Searching crystals of space group P3m1 that contain sulfur for a given band gap

Find, among 12 crystals of space group P3m1 that contain sulfur, one with a band gap of 1.16 eV within 0.10 eV. Each candidate is calculated in turn with r2SCAN in the unnamed code.

Start from formation energy, known for each candidate from earlier calculations.

| candidate | formation energy (eV/atom) |
|---|---|
| MgHgS2 | -0.938 |
| Zn3HgSe2S2 | -0.720 |
| Mn2CdHgS4 | -0.794 |
| Cd2Hg2TeS3 | -0.439 |
| AlAgS2 | -0.860 |
| ScAgS2 | -1.453 |
| Hg4Se3S | -0.239 |
| ZnCd3S4 | -0.843 |
| MgZnS2 | -1.315 |
| Cd4TeSe2S | -0.703 |
| MgCdS2 | -1.246 |
| Zn3SiS | -0.130 |

Guide: in earlier results for crystals of space group P3m1 that contain sulfur, the band gap is mostly smaller where the formation energy is higher.

Calculating Zn3SiS first yields a band gap of 0.00 eV. The result is below the target, so we move to a lower formation energy and take Cd4TeSe2S, at -0.703 eV/atom. Result: 0.48 eV. Too low, so the next pick has a lower formation energy: MgHgS2, -0.938 eV/atom, giving 1.16 eV. This is the crystal sought, found after three runs.